**Finding the strain along [100] under uniaxial stress at which V2CoSe4 (C2/m) reaches a given volume per atom**

Which strain along [100] under uniaxial stress gives V2CoSe4 (C2/m) a volume per atom of 16.71 Å³, to within 0.02 Å³? Calculations with r2SCAN in VASP are used to find out. Consider only -1, 0, +1 and +2 %, since runs at any other setting are not possible here.

At +1 %, the calculation yields 16.91 Å³. The value so far is too high. Since stretching a crystal usually gives it more volume, the next setting is 0 %. It gives 16.81 Å³. A straight line through the last two runs reaches the target at about -1.0 %. The nearest available setting is -1 %, which gives 16.71 Å³. The tolerance is satisfied, and the search is complete.